CdSe (rock salt): matching a target transverse strain by varying the strain along [001] under uniaxial stress

The question was at which strain along [001] under uniaxial stress the transverse strain of CdSe (rock salt) reached -0.18 %, within 0.04 %. We answered it with r2SCAN calculations in GPAW. The answer had to come from runs at -1.5, -0.75, +0.75 and +1.5 %. Those were the only settings allowed.

At -0.75 %, the first run gave 0.21 %. So far the result was too high. It is known that a crystal that is stretched in one direction usually shrinks across it. That pointed to +0.75 % as the next setting. The run gave -0.20 %. The result was close enough to the target of -0.18 %. The search ended after two runs.